Matching a target transverse speed of sound within crystals of space group Aem2

Among 15 crystals of space group Aem2, you look for a transverse speed of sound of 2.2 km/s, with a tolerance of 0.1 km/s. The calculations run one by one in MACE with MACE-MPA-0. The table below lists the mean nearest-neighbour distance of each candidate, taken from earlier calculations.

```
candidate     mean nearest-neighbour distance (Å)
In2CdTe2Se2                                2.7059
CuInS2                                     2.3605
ZnCdSn2Sb4                                 2.7237
CaCu2GeTe4                                 2.6633
AlInAg2Se4                                 2.4911
AlGa                                       2.5209
ZnCu2GeTe4                                 2.6120
Zn2GaAgS4                                  2.3457
ZnAg2SnS4                                  2.4150
ScAlGaBN4                                  1.7525
Mg2ZnHgTe3Se                               2.6721
MgSnSeC                                    2.2629
La2TeSO2                                   2.4238
CsErSe3S                                   2.6663
TiZnCu2Te4                                 2.6033
```

The choice follows a trend from earlier results for crystals of space group Aem2. Where the mean nearest-neighbour distance is larger, the transverse speed of sound is mostly lower.

For AlInAg2Se4, the first candidate, you obtain 1.5 km/s. Too low, so you choose MgSnSeC, whose mean nearest-neighbour distance is smaller at 2.2629 Å. The calculation gives 2.5 km/s. Joining the last two results by a straight line, you expect the target at a mean nearest-neighbour distance of about 2.3314 Å. You pick Zn2GaAgS4, at 2.3457 Å, and get 2.4 km/s. To bring the value down, you take ZnAg2SnS4, with a larger mean nearest-neighbour distance (2.4150 Å), and obtain 1.8 km/s. From a linear estimate, the target sits at a mean nearest-neighbour distance of about 2.3688 Å. CuInS2, with 2.3605 Å, is the nearest candidate left and gives 2.1 km/s. The value is close enough to 2.2 km/s, so this crystal is the answer.